Using VASP with r2SCAN+D3(BJ), 12 point defects in crystals that contain selenium are screened one at a time for a change in volume per atom of -0.43 %, within 0.10 %. For each candidate, the distance to the site's neighbours is already known from earlier calculations:

| candidate | crystal structure | defect | mean distance to neighbours (Å) |
|---|---|---|---|
| Ga2TeSe | P-6m2 | Cl-doped, cell of 32 atoms | 2.569 |
| Sb2TeSe2 | R3m | As-doped, cell of 35 atoms | 2.712 |
| AlSe | P-6m2 | P-doped, cell of 32 atoms | 2.312 |
| Ga2In2Se3S | P3m1 | Zn-doped, cell of 32 atoms | 2.422 |
| TiSnSe4 | P3m1 | As-doped, cell of 24 atoms | 2.557 |
| GaIn3Se4 | P3m1 | 6.25% I | 2.959 |
| Ga8Se5S3 | P3m1 | 12.5% Si | 2.392 |
| ZrSn2SeS5 | P3m1 | P-doped, cell of 36 atoms | 2.618 |
| Mo2Se3S | P3m1 | Br-doped, cell of 24 atoms | 2.641 |
| TaMoSeS3 | P3m1 | 8.33% As | 2.518 |
| VSnSe2S2 | P-3m1 | Sb-doped, cell of 24 atoms | 2.580 |
| W3MoTe2Se6 | Pmm2 | I-doped, cell of 24 atoms | 2.750 |

For point defects in crystals that contain selenium, earlier results link a larger distance to the site's neighbours to a larger change in volume per atom in most cases. The choice of candidates follows that trend.

1. Run 1: Br-doped Mo2Se3S, with 1.63 %.
2. The value is above target. A smaller distance to the site's neighbours should help, so Ga8Se5S3 with 12.5% Si (distance to the site's neighbours 2.392 Å) was run next and gives -1.16 %.
3. The next choice follows a straight line through the last two results, which reaches the target at a distance to the site's neighbours near 2.457 Å. Nearest remaining is Zn-doped Ga2In2Se3S (2.422 Å), with -2.48 %.
4. The result for Zn-doped Ga2In2Se3S moved away from the target, against the rule of thumb, so distance to the site's neighbours is not all that counts. The search continues. Next, P-doped ZrSn2SeS5, picked for its larger distance to the site's neighbours of 2.618 Å because the last value was too low. It returns -0.45 %.

The crystal meets the requirement, so no further candidates are checked. Total: four runs.